Exercise: a search through films that contain lead for a chosen ionisation energy

Which of 16 films that contain lead has an ionisation energy of 4.579 eV, within 0.050 eV? We calculate the ionisation energy with PBE in CP2K, one candidate at a time. The atomic positions and cell shapes were relaxed with PBEsol first. Earlier calculations give the band gap of each candidate, listed in the table below.

```
candidate          crystal structure    film  band gap (eV)
Pb6TeSe2S3(100)                 C2/m  19.2 Å            0.2
PbO2(100)                       Pbcn   7.6 Å            0.5
Pb4SeS3(11-20)                  R-3m   8.4 Å            1.2
Pb5Se2S3(11-20)                 R-3m   4.2 Å            1.7
ZnPbPF(100)                   P4/nmm   7.9 Å            1.2
SrPbF4(11-20)                   R-3m   6.2 Å            4.4
SnPbSeS(11-20)                  P3m1   8.2 Å            0.7
Pb3Te2Se(10-10)                P-3m1   7.7 Å            0.6
Pb5TeS4(110)                    I4/m  13.4 Å            0.8
Pb5TeSe2S2(11-20)               R-3m   4.3 Å            1.5
SnPb4Se5(11-20)                 R-3m   4.3 Å            1.3
Pb2TeSe(110)                  Pmc2_1  12.7 Å            0.7
Pb6SeS5(100)                    C2/m  12.6 Å            1.0
Sn2Pb3Te4Se(100)                I4mm   8.9 Å            0.5
Pb5SeS4(11-20)                  R-3m   8.4 Å            1.2
SnPbTeSe(11-20)                  R3m   6.6 Å            0.3
```

Among films that contain lead, earlier results show the ionisation energy mostly rising with the band gap: a larger band gap usually means a higher ionisation energy. This guides the search.

1. The first candidate is SnPbSeS(11-20), and its ionisation energy comes out as 4.510 eV.
2. That is too low, so the next candidate should have a larger band gap: Pb5TeS4(110), with 0.8 eV. It gives 4.278 eV.
3. Pb5TeS4(110) does not follow the rule of thumb and moves us away from the target. The band gap is only a rough guide, so we carry on. We need a higher result, which points to a larger band gap. Pb4SeS3(11-20), with 1.2 eV, gives 4.586 eV.

This is within the tolerance, so this crystal is the one we were looking for.